Question: which of 8 films with (100) faces has an ionisation energy of 6.234 eV, within 0.070 eV? The ionisation energy is calculated with revPBE in SIESTA, one candidate at a time. The geometries come from an earlier relaxation with PBEsol.

Earlier calculations give the band gap of each candidate:

| candidate | crystal structure | film | band gap (eV) |
|---|---|---|---|
| Si2GeC(100) | Pmn2_1 | 10.1 Å | 0.3 |
| TiWO4(100) | Imm2 | 8.0 Å | 0.2 |
| Sr2HfSnO6(100) | I4/m | 8.5 Å | 2.6 |
| ZnBeGeSnP4(100) | I-4 | 8.1 Å | 0.8 |
| Mg2CdO3(100) | C2/m | 19.8 Å | 1.9 |
| Mg2SiSnN4(100) | I-4 | 11.8 Å | 0.2 |
| HfSiO4(100) | Pmn2_1 | 6.0 Å | 4.0 |
| ZrTiO4(100) | C2/m | 5.1 Å | 2.3 |

Among films with (100) faces, earlier results link the two properties. When the band gap is larger, the ionisation energy is mostly higher. The choice follows this.

Start with ZnBeGeSnP4(100). Result: 4.745 eV. Since the result is too low, the next candidate has a larger band gap. This is Sr2HfSnO6(100), with 2.6 eV. Its result: 5.519 eV. Too low. Next comes a crystal with a larger band gap, HfSiO4(100) (4.0 eV). Result: 6.878 eV. The search ends without a match. The results so far and the search rule place the wanted band gap between 2.6 eV and 4.0 eV. No untried candidate has a band gap in that range. The closest result was that of HfSiO4(100), at 6.878 eV.